# Target maximum zone-centre phonon frequency without LO shift: a search among crystals of space group P4/nmm that contain nitrogen

Goal: find among 9 crystals of space group P4/nmm that contain nitrogen one with a maximum zone-centre phonon frequency without LO shift of 485 cm⁻¹ within 2 cm⁻¹. Candidates are calculated one after another using SevenNet-0 in SevenNet 0.13.0. The mean atomic mass is already known for every candidate:

| candidate | mean atomic mass (u) |
|---|---|
| ZrHfN2 | 74.43 |
| YScN2 | 40.47 |
| BaZnNF | 58.93 |
| ScInN2 | 46.95 |
| ZrNbN2 | 53.04 |
| ZrMoN2 | 53.80 |
| La2AsN | 91.69 |
| TaNbN | 95.95 |
| La2PN | 80.70 |

Among crystals of space group P4/nmm that contain nitrogen, a higher mean atomic mass mostly goes with a lower maximum zone-centre phonon frequency without LO shift. This is known from earlier results. The search uses it to pick candidates.

1. The search starts with ZrNbN2, which gives 468 cm⁻¹.
2. The value is too low, so the search moves to a lower mean atomic mass. ScInN2 has 46.95 u, and its result is 484 cm⁻¹.

This is the crystal the search was for. The search ends.